This search finds the biaxial strain in the (001) plane for which Cs2Pt3Se2S2 (Fmm2) reaches a band gap of 1.398 eV, with a tolerance of 0.004 eV. Runs use PBEsol in VASP. Runs are possible only at -2, -1, 0, +1 and +2 %.

Run 1 is at -1 %: 1.331 eV. Below target, direction unknown. Next run at 0 %: 1.351 eV.

A straight line through the last two runs reaches the target near +2.3 %. The nearest available setting, +2 %, gives 1.397 eV. The result lies within the tolerance, and no further runs are needed.